**Finding the pressure that gives Hg6AsP (P-6m2) a chosen lattice parameter c**

For Hg6AsP (P-6m2), the task is to find the pressure at which the lattice parameter c equals 5.717 Å to within 0.008 Å. The runs below are PBE+D3(BJ) calculations done in Quantum ESPRESSO. Calculations are available at 0, 0.5, 1 and 2 GPa and at no other settings.

As a starting point, we take 0 GPa. The result is 5.738 Å. At this point the value is too high. It is known that pressure usually shortens the lattice parameters, so the search moves to 1 GPa. The result there is 5.661 Å. A linear estimate from the last two runs puts the target near 0.27 GPa. The nearest setting we can use is 0.5 GPa. It gives 5.698 Å. Here the search stops without success. The results for the neighbouring settings 0 GPa and 0.5 GPa fall on opposite sides of 5.717 Å, and both miss the tolerance. The closer one is 0.5 GPa, at 5.698 Å. A straight-line estimate between them gives about 0.26 GPa.